In this part we want to find the biaxial strain in the (0001) plane at which the density of TiMoSe2S2 (P3m1) reaches 4.821 g/cm³, within 0.020 g/cm³. To answer this we ran calculations with rVV10 in the unnamed code. Our choice was restricted to the settings we could actually run, which were 0, +1.5, +3 and +4.5 %.

The run at 0 % comes out at 4.935 g/cm³. Our current value is too high. From physics we expect that stretching a crystal usually lowers its density. Following that, we chose +3 %, and it gave 4.724 g/cm³. A straight line through the last two runs reaches the target at about +1.6 %. The nearest setting we can use is +1.5 %, and it gives 4.826 g/cm³. We stopped here, since this result is within the tolerance. In total the search took three runs.